Which of the crystals that contain carbon reaches a target minimum optical phonon frequency

Among 15 crystals that contain carbon, we look for a crystal whose minimum optical phonon frequency equals 175.19 cm⁻¹ within 6.00 cm⁻¹. Each candidate is calculated in turn with PBE in the unnamed plane-wave code. Earlier calculations provide the bulk modulus for every candidate, as the following table shows.

```
candidate,structure,bulk modulus (GPa)
SiC,R-3m,191.0
Ge11C,P3m1,65.8
Nb2WCN2,P3m1,329.2
Ag4GeCS6,Cm,18.7
Y2Sc6CN,Fm-3m,74.8
SiC,wurtzite,213.5
MoSiC2,P3m1,211.9
Ge3C,Cm,82.0
Sc2Ni3Ru3C2,P-4m2,209.5
TaNbC2,P4/mmm,313.1
CdCO3,R-3c,89.3
TiZnTeC,R3m,45.4
TaSiC2,P3m1,205.7
LaB5C,P4mm,189.1
TaNb2C3,P-6m2,276.9
```

Earlier results for crystals that contain carbon show that those with a higher bulk modulus mostly have a higher minimum optical phonon frequency, and this trend guides the choice among the candidates. For Ge11C, the first candidate, we obtain a minimum optical phonon frequency of 39.87 cm⁻¹. Since the result is too low, the next candidate has a higher bulk modulus. For SiC (wurtzite) (213.5 GPa), we obtain 256.70 cm⁻¹. A linear estimate from the last two points suggests a bulk modulus near 158.0 GPa. The closest remaining candidate is LaB5C, at 189.1 GPa, giving 179.01 cm⁻¹. This crystal is the one sought, and the search ends.